Which of 12 crystals of space group P3m1 that contain selenium has a mean nearest-neighbour distance of 2.69 Å, within 0.01 Å? To find out, I calculated the mean nearest-neighbour distance for one candidate at a time. I used rev-vdW-DF2 in VASP. The following table gives the mean atomic mass of each candidate, which is already known.

```
candidate	mean atomic mass (u)
V2Mo2Se7S	73
ZrTaTeSe3	106
ZrWSe4	98
HfSn3Se5S3	85
TiSn4Se2S8	62
Re2Mo2SeS7	72
Ga2In2TeSe3	92
Sn2Te5SeC	107
TaNbTe2SeS	107
Ti4SeS7	41
Ti5TeSe8S	69
VWTeSe3	100
```

Earlier results for crystals of space group P3m1 that contain selenium show a trend. Those with a higher mean atomic mass mostly have a larger mean nearest-neighbour distance. We use this to guide the choice. The search begins with VWTeSe3. Its mean nearest-neighbour distance is 2.55 Å. The last result is below the target. So I looked for a higher mean atomic mass. Sn2Te5SeC has a mean atomic mass of 107 u and gives 2.85 Å. A linear estimate from the last two results gives a mean atomic mass of about 103 u. The closest remaining candidate is ZrTaTeSe3, at 106 u. Its result is 2.69 Å. The result lies within the tolerance. This crystal is the answer, found after three runs.